The task: among 9 crystals that contain tellurium, find one with a band gap of 2.0 eV, within 0.1 eV. Each candidate is calculated in turn with HSE03 in VASP 6.6.1. The geometry was not relaxed here. That step used PBEsol beforehand. For every candidate, the mean atomic mass is known in advance:

```
candidate   structure  mean atomic mass (u)
Cd3Te2Se        P-6m2                 111.9
MgZnTe2          P3m1                  86.2
Te2Se              C2                 111.4
Mg4Te3Se        P-4m2                  69.9
Ge2SnTe2Se         Cm                  99.7
HgPbTeSe          R3m                 153.6
ZnCdHgTe3        P3m1                 126.9
GeSnTeSe          R3m                  99.5
CdTe        rock salt                 120.0
```

The choice is guided by earlier results. In crystals that contain tellurium, a higher mean atomic mass mostly comes with a smaller band gap.

For Cd3Te2Se, the first candidate, the calculation gives 0.0 eV. Below target, so the search turns to a lower mean atomic mass. Mg4Te3Se has 69.9 u and gives 2.8 eV. Linear estimate: mean atomic mass near 81.9 u. Of the remaining crystals, MgZnTe2 is closest (86.2 u). The calculation gives 2.0 eV. The result matches 2.0 eV within the tolerance. The search among the crystals stops here.